The aim was a volume per atom of 19.24 Å³ for LuAl2 (cubic Laves), within 0.03 Å³, by adjusting the biaxial strain in the (001) plane. All runs were PBE calculations in VASP. We can run at -0.75, 0, +0.75 and +1.5 %, but not at anything in between or beyond those.

At +1.5 %, the starting point, the result was 19.92 Å³.

So far the value had come out too high. As stretching a crystal usually gives it more volume, the sensible next step was +0.75 %, and that run gave 19.69 Å³.

A linear estimate from the last two points puts the target at roughly -0.72 %, so the next run was at -0.75 %, the closest available setting, giving 19.23 Å³.

That falls within the tolerance, so no further runs were needed.

The table below gathers all of those runs, in the order they were made.

| strain (%) | volume per atom (Å³) |
|---|---|
| 1.5 | 19.92 |
| 0.75 | 19.69 |
| -0.75 | 19.23 |